### Search among crystals of space group Fm-3m that contain bismuth for a specified value of the elastic constant C12

Calculations with PET-OMat-S in UPET 0.3.1 are used to find, among 11 crystals of space group Fm-3m that contain bismuth, a crystal whose elastic constant C12 equals 17.4 GPa to within 2.0 GPa. Only one candidate is calculated at a time.

The candidates are listed below together with their mean nearest-neighbour distance, taken from earlier calculations.

```
candidate  mean nearest-neighbour distance (Å)
Sr2MnBiO6                                 2.17
Ca6PbBiN2                                 2.66
Ca6SnBiN2                                 2.66
Ca6BiSbN2                                 2.65
SrSnBi2O6                                 2.37
Li3Bi                                     2.91
In3Bi                                     3.36
Cs2NaBiF6                                 2.50
Sr2RuBiO6                                 2.19
Sr2GaBiO6                                 2.18
Na3Bi                                     3.34
```

Candidates were chosen with reference to earlier results for crystals of space group Fm-3m that contain bismuth, which show that a larger mean nearest-neighbour distance mostly goes with a lower elastic constant C12.

Starting with SrSnBi2O6, a value of 56.2 GPa is obtained.

Since the value is too high, the search moves to a larger mean nearest-neighbour distance. For Na3Bi, with 3.34 Å, 17.9 GPa is obtained.

As this value lies within the tolerance of the target, the search among the crystals was concluded with this candidate.